For YOF (R-3m), the aim was to find the biaxial strain in the (0001) plane at which the in-plane stress reaches -2.84 GPa, to within 0.60 GPa. The calculations were made with PBEsol in GPAW. The calculations can only be carried out at -2.4, -1.2, +1.2 and +2.4 %, so the answer is limited to these settings.

The calculation at +1.2 %, the first of the series, gave 2.89 GPa. It is known that more stretching needs more tensile stress. As the value was too high, the next run used -2.4 %, and the result was -6.50 GPa. On a straight line through the two latest runs, the target falls at about -1.0 %. The run at -1.2 %, the closest available, gave -3.15 GPa. With this result the target is met within the tolerance, after three runs.